**Tuning the volume per atom of Sn4Se3S5 (R3m) by share of Se replaced by Te**

The task is to find the share of Se replaced by Te at which Sn4Se3S5 (R3m) has a volume per atom of 24.4 Å³, to within 0.1 Å³. The calculations use PBEsol in the unnamed code. The calculations can be set up for the following settings and no others: 0, 33.3, 66.7 and 100 %.

Starting at 100 % gives 26.7 Å³. The first result, taken at an end of the range, was too high. This leaves only one direction open. Running with 66.7 % gives 25.9 Å³. The linear estimate from the last two runs is about 4 %. We use the closest setting, 0 %, and get 24.4 Å³. The result lies within the tolerance, and the target of 24.4 Å³ is met after three runs.